Which of 10 crystals that contain indium has a volume per atom of 21.12 Å³, within 0.50 Å³? To answer this, the volume per atom is calculated for one candidate at a time with RPBE in VASP 6.6.1. The table below gives the mean atomic mass of each candidate, which is available in advance.

\begin{tabular}{lr}
\hline
candidate & mean atomic mass (u) \\
\hline
InBi (P4/nmm) & 162 \\
HfIn4SiO6 (P1) & 63 \\
InSb (I-4m2) & 118 \\
InP (zinc blende) & 73 \\
InPd (CsCl type) & 111 \\
InHg (rock salt) & 158 \\
HfIn4SiO6 (C2) & 63 \\
InAgI2 (P-3m1) & 119 \\
In3As (Cu3Au type) & 105 \\
InAs (wurtzite) & 95 \\
\hline
\end{tabular}

Earlier results for crystals that contain indium show that those with a higher mean atomic mass mostly have a larger volume per atom, and this guides the choice.

The first candidate is InHg, with a calculated volume per atom of 31.30 Å³.

Since the result exceeds the target, the next candidate is In3As, with a lower mean atomic mass of 105 u. Its result is 26.44 Å³.

Because the last result is too high, InP is chosen next for its lower mean atomic mass, 73 u. It yields 27.21 Å³.

The result for InP moved away from the target, against the rule of thumb, so the mean atomic mass is not all that determines the outcome. The search continues. A lower mean atomic mass is needed after this high result, and HfIn4SiO6 (P1), at 63 u, is calculated next, giving 21.45 Å³.

This crystal is therefore the one sought, and the search ends.